## Which of the sheets that contain silicon has the wanted minimum direct gap

We look for a crystal among 9 sheets that contain silicon with a minimum direct gap of 1.035 eV, to within 0.060 eV. Each candidate is calculated separately, using rVV10 in the unnamed code. Earlier calculations give the mean nearest-neighbour distance of each candidate, listed in the table below.

| candidate | form | mean nearest-neighbour distance (Å) |
|---|---|---|
| ScSiSe3 | single layer | 2.401 |
| SiBiTe3 | 2 layers | 2.647 |
| In2SiS3 | single layer | 2.397 |
| Al2Si4O11 | 2 layers | 1.644 |
| SiSbTe3 | 4 layers | 2.636 |
| SiP | 2 layers | 2.291 |
| SiTe2 | 2 layers | 2.558 |
| SiS2 | 3 layers | 2.336 |
| SiPbTeC | single layer | 2.163 |

Earlier results for sheets that contain silicon show that those with a larger mean nearest-neighbour distance mostly have a smaller minimum direct gap. This guides which candidate to try next.

The first candidate is SiS2, and its minimum direct gap comes out as 1.864 eV. Too high, so we choose a larger mean nearest-neighbour distance. The next candidate is SiTe2 (2.558 Å), which gives 1.018 eV. This is the crystal the search was looking for.